### Finding the biaxial strain in the (0001) plane that gives GeSiC2 (R3m) the wanted band gap

At which biaxial strain in the (0001) plane does the band gap of GeSiC2 (R3m) reach 0.81 eV, within 0.02 eV? We answered this with calculations using optB88-vdW in VASP 6.6.1. Calculations are available only at 0, +1, +2 and +3 %, so the answer is limited to these settings.

The search began at 0 %, where the value is 0.50 eV. With the first run at an extreme setting giving too low a value, there was only one way to go, and +1 % was run next, giving 0.62 eV.

By a linear estimate from the last two results the target lies near +2.6 %, so the next run was at +3 %, the closest available, giving 0.81 eV. This lies within the tolerance around the target of 0.81 eV, so the search ends after three runs.